# Selecting crystals that contain hafnium by density

This entry searches 13 crystals that contain hafnium for a density of 5.8 g/cm³ within 0.2 g/cm³. Each candidate is calculated in turn with PET-OMat-S in UPET 0.3.1.

Known values of mean atomic mass for all candidates:

```
candidate   structure  mean atomic mass (u)
ZrHf2WC4         C2/m                  85.0
KScHf2O6         Pmm2                  53.7
HfTiTaNbN4       P2/m                  69.5
KEuHfWO6        F-43m                  64.9
HfSi2N4        P2_1/m                  41.5
Hf2GeSn3N8         Pm                  64.1
KLaHf2Se6      P4/mmm                 100.9
Hf2SiGeS2       P-4m2                  87.0
Hf5P4C           I4/m                 102.8
ZrHf2Sn3N8       C2/m                  65.5
HfGa2Co2       I4/mmm                  87.2
Hf2SnO6         P-3m1                  63.5
HfIn2SiO7          Cm                  49.8
```

Within crystals that contain hafnium, earlier data link a higher mean atomic mass with a higher density in most cases. This guides the choice, and the rule is not applied beyond crystals that contain hafnium.

Starting with HfSi2N4, the calculated density is 5.5 g/cm³. The result falls short of the target. Next is HfIn2SiO7, whose mean atomic mass is higher at 49.8 u, and it gives 5.9 g/cm³. With this result the crystal meets the target of 5.8 g/cm³, after two runs in all.